Calculations with PET-MAD-S 1.6+D3(BJ) in UPET show at which biaxial strain in the (110) plane the volume per atom of CsRb2ScF6 (I4/m) comes to 20.234 Å³, within 0.050 Å³. The calculations can be done at -2.4, -1.2, 0, +1.2 and +2.4 % only.

The search begins at 0 %, with a result of 20.010 Å³. A value that is too low calls for a change of setting. Since stretching a crystal usually gives it more volume, the change went toward +2.4 %. This gave 20.510 Å³. The last two runs suggest, on a straight line, about +1.1 %. So the next run is at +1.2 %, the nearest setting. It gives 20.259 Å³. The value falls within the tolerance. The search took three runs in all.